For CuAg5As2S8 (C2), the question is which pressure yields a volume per atom of 22.5 Å³ within 0.1 Å³. Calculations with SevenNet-0, carried out in SevenNet 0.13.0, provide the answer. No settings other than 0, 0.5, 1, 1.5 and 2 GPa were considered in the runs.

The first run, at 2 GPa, gives 21.6 Å³. The current value is too low, and the physics offers a clear guide here: pressure lowers the volume per atom. Following this, the search turns to 1 GPa, where the value is 22.0 Å³. Fitting a straight line to the last two results gives an estimate of about -0.25 GPa. The nearest available choice is 0 GPa, where the calculation returns 22.5 Å³. That result is close enough to the target, so no further runs are needed. In total the search took three runs.